This search concerns KNa3Ga6 (I4mm): which pressure brings its lattice parameter c to 12.784 Å, within 0.030 Å? Each run is a calculation with LDA in the unnamed plane-wave code. Runs can be carried out at the following settings only: 0, 1.5, 3 and 4.5 GPa.

The first run, at 0 GPa, gives 13.303 Å. It is known that pressure usually shortens the lattice parameters. With the current value too high, this points to 3 GPa as the next setting, which gives 12.798 Å. This value meets the tolerance, and no further runs are needed.